Searching among crystals that contain silicon for a target formation energy

To find a crystal with a formation energy of -1.731 eV/atom, within 0.090 eV/atom, among 12 crystals that contain silicon, the candidates are calculated successively with PW91 in SIESTA.

For each candidate, the volume per atom has been determined in earlier calculations. These values are collected below.

```
candidate   structure  volume per atom (Å³)
TiWSi4           F222                  14.0
Si2Ge5Sn         P3m1                  25.0
Cs2SiPbO4       P-3m1                  17.8
Ni3Si      Cu3Au type                  10.8
CoAuSi2        Pmn2_1                  14.5
SiO2           P3_221                  12.8
HfTiSi4          F222                  15.4
PdSi        rock salt                  16.4
SiSn             P3m1                  28.3
CoSi2        fluorite                  13.0
Li4SiGeO6          Cm                  10.7
Co2NiSi6         Immm                  13.1
```

For crystals that contain silicon, earlier results suggest that a larger volume per atom usually accompanies a higher formation energy, and the candidates are chosen with this in mind.

TiWSi4 is calculated first and gives -0.404 eV/atom. The result lies above the target. A candidate with a smaller volume per atom is therefore selected, namely Li4SiGeO6, at 10.7 Å³, and its calculation yields -2.229 eV/atom. A straight line through the preceding two results meets the target at a volume per atom of approximately 11.6 Å³. The candidate closest to this is Ni3Si, with 10.8 Å³, and it yields -0.455 eV/atom. On the basis of the results obtained so far and the criterion that guided the search, the desired crystal would be expected to have a volume per atom between 10.7 Å³ and 10.8 Å³. None of the remaining candidates falls within this interval, and the search therefore ends without a match. The closest result was that of Li4SiGeO6, at -2.229 eV/atom.